Which of 10 crystals that contain vanadium has a maximum zone-centre phonon frequency without LO shift of 717.12 cm⁻¹, within 20.00 cm⁻¹? The maximum zone-centre phonon frequency without LO shift is calculated with PET-OMat-S in UPET 0.3.1, one candidate at a time.

Each candidate's volume per atom, known from earlier calculations, is shown in the table.

```
candidate  structure  volume per atom (Å³)
VW2MoSi8        Cmmm                 13.48
NbVTe5          Amm2                 35.00
VSnN2F2           Pm                 12.31
V4MoAs4C        P3m1                 14.06
Ta6VSiC4       P-6m2                 13.12
TaV7N8          Fmm2                  8.93
VFeAs2         P-3m1                 14.93
V3Au           Pm-3n                 14.47
TiV3SnC3        P3m1                 14.08
NbVO4        P-42_1m                 11.63
```

Guiding the choice is a trend from earlier results for crystals that contain vanadium: those with a larger volume per atom mostly have a lower maximum zone-centre phonon frequency without LO shift.

For NbVTe5, the first candidate, the maximum zone-centre phonon frequency without LO shift is 231.37 cm⁻¹. Since the result falls short of the target, V3Au follows, with a smaller volume per atom of 14.47 Å³, and yields 271.12 cm⁻¹. With the value too low, TaV7N8 is tried next for its smaller volume per atom of 8.93 Å³. Result: 716.14 cm⁻¹. That matches the target of 717.12 cm⁻¹, so this is the crystal the search was looking for. Total: three runs.